Finding the pressure that gives TaPtS4 (P2/m) its wanted volume per atom

For TaPtS4 (P2/m), we search for the pressure that brings the volume per atom to 17.40 Å³, within 0.05 Å³. Each run uses LDA in SIESTA 5.4.2. The available runs use 0, 1, 2 and 3 GPa, and nothing lies in between.

At 0 GPa, the first calculation yields 18.38 Å³. At this point the value is too high. The next run uses 1 GPa, because pressure lowers the volume per atom, and it gives 17.97 Å³. A linear estimate from the last two runs puts the target near 2.4 GPa. We run the nearest available setting, 2 GPa, and obtain 17.64 Å³. A straight line through the last two runs reaches the target at about 2.7 GPa. The nearest available setting is 3 GPa, and it gives 17.37 Å³. With this value inside the tolerance, no further run is needed.